**Searching crystals that contain selenium for a target density**

The search covers 9 crystals that contain selenium and seeks a density of 5.877 g/cm³, within 0.100 g/cm³, using r2SCAN+D3(BJ)-ATM in the unnamed code for one candidate after another.

The following table lists the mean atomic mass of each candidate, which is already known.

```
candidate,structure,mean atomic mass (u)
ZrSe2,CdI2 type,83.1
Zn2SeS,P3m1,60.4
Al3CuP2Se2,P-4m2,45.5
In2Au2SeS3,C2,99.8
Zn2SeS,P-4m2,60.4
Ga4Cu2P2Se3S,C2,61.4
HgSe,zinc blende,139.8
TiSn2Se3S3,P3m1,68.7
MgSe,zinc blende,51.6
```

Among crystals that contain selenium, a higher mean atomic mass mostly goes with a higher density, according to earlier results. The search uses this to choose candidates.

Zn2SeS (P3m1) comes first and gives 4.804 g/cm³. Too low. A candidate with a higher mean atomic mass follows, namely ZrSe2 at 83.1 u, and yields 5.352 g/cm³. A linear estimate from the last two results places the target near a mean atomic mass of 104.8 u. The closest candidate left is In2Au2SeS3, at 99.8 u, which yields 6.698 g/cm³. The search ends without a match. The results so far and the rule that guides the search place the wanted crystal at a mean atomic mass between 83.1 u and 99.8 u, but no untried candidate falls in that range. The closest result belongs to ZrSe2, at 5.352 g/cm³.